The strain along [001] under uniaxial stress required for a target mean nearest-neighbour distance in Si3SnC4 (Amm2)

To locate the strain along [001] under uniaxial stress that brings the mean nearest-neighbour distance of Si3SnC4 (Amm2) to 1.9347 Å (tolerance 0.0007 Å), we carried out a series of PBE calculations with Quantum ESPRESSO. Calculations are available only at the following settings: 0, +1.5, +3 and +4.5 %.

The first run, at 0 %, gives 1.9248 Å. It is known that stretching a crystal usually moves its atoms apart. As the value so far was too low, the search moved to +3 %, where the result was 1.9344 Å. This agrees with the target of 1.9347 Å within the tolerance, and the search ends after two runs.